To find the biaxial strain in the (010) plane that gives Sc2SiGeO7 (Cm) a volume per atom of 12.309 Å³ (within 0.010 Å³), we ran a series of rigid-ion Morse calculations in LAMMPS 22 Jul 2025. For this question, the choice is limited to 0, +0.8, +1.6 and +2.4 %, since those are the only settings at which runs are possible.

The first run, at 0 %, gives 12.130 Å³. At this point the result is too low. It is known that stretching a crystal usually gives it more volume. Following that, the next run uses +0.8 %, and the value there is 12.220 Å³. Drawing a straight line through the last two results, the target falls at about +1.59 %. The nearest setting we can use is +1.6 %. It gives 12.313 Å³. That result is close enough to the target, and the search ends.

Below is the complete list of runs, kept in the order in which they were done.

| strain (%) | volume per atom (Å³) |
|---|---|
| 0 | 12.130 |
| 0.8 | 12.220 |
| 1.6 | 12.313 |